This section looks for the biaxial strain in the (0001) plane that brings the volume per atom of Zn2PCl (P3m1) to 23.3 Å³ within 0.1 Å³. Each run is a PBE+D3 calculation in VASP 6.6.1. Calculations are limited to this set: 0, +1, +2 and +3 %.

Starting at +2 %, we obtain 22.9 Å³. It helps to remember that stretching a crystal usually gives it more volume. Our value is too low, so +3 % is the next setting on the right side, and it gives 23.3 Å³. This value is close enough to the target, and we stop after two runs.